Let us find the biaxial strain in the (0001) plane at which AlCuO2 (R-3m) reaches an in-plane stress of -2.9 GPa, to within 0.5 GPa. We try settings one at a time, calculating each with UPET at the PET-OMat-S level. Only the settings -1.6, -0.8, +0.8 and +1.6 % are open to us, so we work with these.

As a starting point we take +0.8 %, which gives 2.5 GPa. The value so far is too high. Since more stretching needs more tensile stress, the next setting should be -1.6 %. It gives -5.8 GPa. Using a linear estimate through the last two points gives about -0.76 %. The nearest setting is -0.8 %, and there the value is -2.7 GPa. This is within the tolerance, so the search ends here.